### Finding the share of S replaced by Te at which W2MoSe2S4 (single layer) reaches a chosen formation energy

Using VASP with PBEsol, several runs were made to find the share of S replaced by Te at which W2MoSe2S4 (single layer) has a formation energy of -0.30 eV/atom, allowing a difference of 0.03 eV/atom. It should be kept in mind that runs are possible only at 0, 25, 50, 75 and 100 %.

The search starts at 0 %, where the result is -0.82 eV/atom.
Since the first result was too low and it came from the setting at the very end of the range, the search had to move in the only direction left. This led to 50 %, which gave -0.55 eV/atom.
Following a straight line through the last two points, the target should be reached at about 96 %. At 100 %, the closest setting available, the result is -0.28 eV/atom.
This result is close enough to the target of -0.30 eV/atom, and the search stops after three runs.